## Share of In replaced by Al as a control on the volume per atom of InAgSe2 (I-42d)

We search for the share of In replaced by Al that brings the volume per atom of InAgSe2 (I-42d) to 25.340 Å³ within 0.200 Å³, using r2SCAN in VASP. Runs are available at 0, 25, 50, 75 and 100 % and at no other setting.

A first calculation at 25 % gives 27.151 Å³. This is too high, and one run does not show which way to go, so we try 50 % next. It gives 26.280 Å³. A straight line through the two latest points meets the target near 77 %. At 75 %, the closest available setting, we obtain 25.395 Å³. That meets the target of 25.340 Å³ within the tolerance, and the search stops after three runs.